Search for the pressure at which ZnCdO2 (P3m1) reaches a set lattice parameter c

Aim: the pressure that brings the lattice parameter c of ZnCdO2 (P3m1) to 5.608 Å, within 0.004 Å. Method: PBE+U in VASP. My calculations are restricted to the settings 0, 5, 10 and 20 GPa, so I cannot evaluate any value in between.

I start at 0 GPa. The result is 5.687 Å. The last run left the value too high. Given that pressure usually shortens the lattice parameters, the next setting should be 5 GPa. With it I get 5.648 Å.

I estimate the target at about 10.1 GPa with a straight line through the previous two runs. Running at 10 GPa, the nearest setting, I obtain 5.624 Å. The last change was correct in direction but insufficient. The run at 20 GPa gives 5.606 Å. This is close enough to 5.608 Å, so no further run is needed.